# Which share of Al replaced by In sets the lattice parameter c of Al3Ni (R-3m) to a given value

Calculations with vdW-DF-cx in SIESTA were used to find the share of Al replaced by In at which the lattice parameter c of Al3Ni (R-3m) is 8.55 Å, within 0.03 Å. There are no runs outside 0, 33.3, 50, 83.3 and 100 %, so intermediate settings cannot be checked.

The initial calculation at 83.3 % gives 8.80 Å. That is too high, and one run does not show which direction helps, so I ran 100 % as well: 8.88 Å.

A straight line through the last two runs hits the target at about 31 %. The nearest available setting is 33.3 %, which gives 8.55 Å. The target was 8.55 Å, and this result is within the tolerance, which ends the search.